The task is to find the strain along [0001] under uniaxial stress at which the uniaxial stress of Ti2AlC (P6_3/mmc) reaches 3.1 GPa, within 0.6 GPa. This is determined by calculations with HSE06 in the unnamed code. Calculations are available only at the following settings: -2, -1, +1 and +2 %.

The search starts at +2 %, with a result of 5.6 GPa. Given that the present value is too high and that more stretching needs more tensile stress, the appropriate next setting is +1 %. It gives 2.9 GPa.

This is within the tolerance, and the search ends. Interpolated between the calculated settings, the point at which the value equals 3.1 GPa lies at about +1.07 %.